Search among crystals that contain europium for a given net spin moment per atom

Of 11 crystals that contain europium, one is sought whose net spin moment per atom comes to 3.4 μB, within 0.1 μB. Each candidate is calculated in turn with PBE in VASP.

The mean nearest-neighbour distance of each candidate is known from earlier calculations and is listed below.

```json
[
  {"candidate": "Eu2AlHg (Heusler)", "mean nearest-neighbour distance (Å)": 3.3284},
  {"candidate": "EuAgAs (P6_3/mmc)", "mean nearest-neighbour distance (Å)": 2.8489},
  {"candidate": "EuAgO2 (R-3m)", "mean nearest-neighbour distance (Å)": 2.1274},
  {"candidate": "EuHfTiPbO6 (F-43m)", "mean nearest-neighbour distance (Å)": 2.1614},
  {"candidate": "Eu3Te2S (P-3m1)", "mean nearest-neighbour distance (Å)": 3.1063},
  {"candidate": "CaEuMn4P4 (P2/m)", "mean nearest-neighbour distance (Å)": 2.3985},
  {"candidate": "EuCdTeS (R3m)", "mean nearest-neighbour distance (Å)": 2.9101},
  {"candidate": "Eu2O3 (P-3m1)", "mean nearest-neighbour distance (Å)": 2.3442},
  {"candidate": "EuSnPN (P3m1)", "mean nearest-neighbour distance (Å)": 2.3961},
  {"candidate": "EuGa4 (I4/mmm)", "mean nearest-neighbour distance (Å)": 2.7190},
  {"candidate": "EuGa2Se2S2 (Pm)", "mean nearest-neighbour distance (Å)": 2.4656}
]
```

The search is guided by a trend seen in earlier results for crystals that contain europium: where the mean nearest-neighbour distance is larger, the net spin moment per atom is mostly larger as well.

For the first candidate, EuGa2Se2S2, the net spin moment per atom comes out as 1.0 μB. Too low, so the search moves to a larger mean nearest-neighbour distance. The choice is Eu2AlHg, with 3.3284 Å, which gives 3.5 μB. With 3.5 μB, Eu2AlHg meets the target of 3.4 μB after two runs.